Which of 10 films that contain antimony has a band gap of 0.404 eV, within 0.040 eV, was determined by calculating the band gap of the candidates one by one with PBE in GPAW. The mean nearest-neighbour distance of each candidate, as known from earlier calculations, is listed in the following table.

```
candidate	crystal structure	film	mean nearest-neighbour distance (Å)
AlGa3SbAs3(11-20)	P3m1	10.3 Å	2.496
HgSbTe2(11-20)	P-6m2	5.2 Å	2.787
GaSb(110)	zinc blende	13.2 Å	2.678
Hf3Sb(0001)	P6_3/mmc	10.3 Å	3.025
Al3Ga2SbAs4(11-20)	R3m	8.3 Å	2.492
Ga5SbAs4(010)	Cm	4.1 Å	2.464
Al3SbAs2(110)	–	12 Å, Sb at the surface	2.482
Ga2BiSb(110)	I-42d	6.7 Å	2.711
In2SbP(11-20)	–	9 Å, Sb at the surface	2.637
B2SbAs(11-20)	P3m1	3.6 Å	2.034
```

Candidates were selected with the help of earlier results for films that contain antimony, which show that a larger mean nearest-neighbour distance mostly coincides with a smaller band gap. The calculation for B2SbAs(11-20), chosen as the first candidate, yielded 0.941 eV. A crystal with a larger mean nearest-neighbour distance was required, since the result was too high. For Ga5SbAs4(010), with 2.464 Å, the calculation yielded 1.369 eV. The value for Ga5SbAs4(010) runs against the assumed trend and lies further from the target, which shows that more than the mean nearest-neighbour distance is involved. Further candidates were considered. As the value was too high, HgSbTe2(11-20) was taken next because of its larger mean nearest-neighbour distance of 2.787 Å. A value of 0.000 eV was obtained. A straight line through the last two results put the target at a mean nearest-neighbour distance of about 2.692 Å. Of the candidates left, GaSb(110) came nearest, at 2.678 Å, and gave 0.418 eV. Since this result lies within the tolerance, the search was concluded with this crystal.